**Looking through crystals of space group P4mm that contain tungsten for a given density of states near the Fermi level**

The question is which of 10 crystals of space group P4mm that contain tungsten has a density of states near the Fermi level of 0.970 states/eV per atom, within 0.030 states/eV per atom. I calculated the density of states near the Fermi level for one candidate at a time, with PBEsol in FLEUR MaX-R8.1. The structures were not relaxed with the method used here. That step was done with r2SCAN.

Below is the mean atomic mass of each candidate, known before the search.

```
candidate  mean atomic mass (u)
TaCo3Ru3W                   106
Ta2NbRu4W                   130
TiCuRuW                      99
TiIrRuW                     131
AlRhRuW                     104
TaNbRu3W                    127
Ta3W3N4                     115
WMoSi3Ge                     73
TiAgRuW                     110
Ti2W2SiGe                    94
```

Earlier results tell us something about crystals of space group P4mm that contain tungsten. When the mean atomic mass is higher, the density of states near the Fermi level is mostly higher too. I relied on that.

I started with TaCo3Ru3W, which gives 0.901 states/eV per atom. Too low, so I picked TiAgRuW, whose mean atomic mass is higher at 110 u. Its result is 0.565 states/eV per atom. TiAgRuW took the result further from the target. That shows the mean atomic mass is only a rough guide. With the result below the target, the search moves to a higher mean atomic mass and takes Ta2NbRu4W (130 u), which gives 0.915 states/eV per atom. The value is too low. Next came TiIrRuW, with a higher mean atomic mass of 131 u. That gives 0.962 states/eV per atom. This is the one. The search among the crystals stops here.